### Finding the strain along [100] under uniaxial stress that gives BPC2 (P222_1) a target volume per atom

We look for the strain along [100] under uniaxial stress at which BPC2 (P222_1) has a volume per atom of 8.23 Å³, within 0.01 Å³, using PBE calculations in GPAW. Calculations are available only at the following settings: -3.6, -2.4, -1.2 and 0 %.

The search begins at -1.2 %, with a result of 8.29 Å³. The value so far is too high. Since stretching a crystal usually gives it more volume, the next run moves to -2.4 %, which gives 8.23 Å³. This lies within the tolerance of the target, so the search ends after two runs.